# Matching a target effective electron mass within crystals of four elements

Question: which of 10 crystals of four elements has an effective electron mass of 0.675 mₑ, within 0.020 mₑ? The effective electron mass is calculated with LAK in VASP, one candidate at a time. All crystal structures had been relaxed with another method, r2SCAN, before these runs.

Earlier calculations already provide the band gaps of the candidates, shown here:

| candidate | band gap (eV) |
|---|---|
| Al3InSb2P2 (R3m) | 1.17 |
| HfSi2GeO8 (P2) | 4.71 |
| Mg2Zn5CdO8 (Cm) | 1.52 |
| SrZrAl2O6 (P4/mmm) | 2.19 |
| MgSc2HfO6 (Imm2) | 3.72 |
| Al3GaInP5 (R3m) | 1.87 |
| AlGaIn2S6 (P-6m2) | 1.17 |
| ScAlIn2N4 (I-4) | 2.35 |
| Zn2CdWO6 (Imm2) | 1.64 |
| LaHfNO2 (I2_12_12_1) | 3.11 |

For crystals of four elements, earlier results suggest that the effective electron mass is mostly larger where the band gap is larger, so the choice follows the band gap.

Mg2Zn5CdO8 comes first. Its effective electron mass is 0.258 mₑ.

Since the result falls short of the target, the next candidate is chosen with a larger band gap. This is LaHfNO2, with a band gap of 3.11 eV, and its calculation yields 0.685 mₑ.

This is the crystal that was wanted, and the search ends.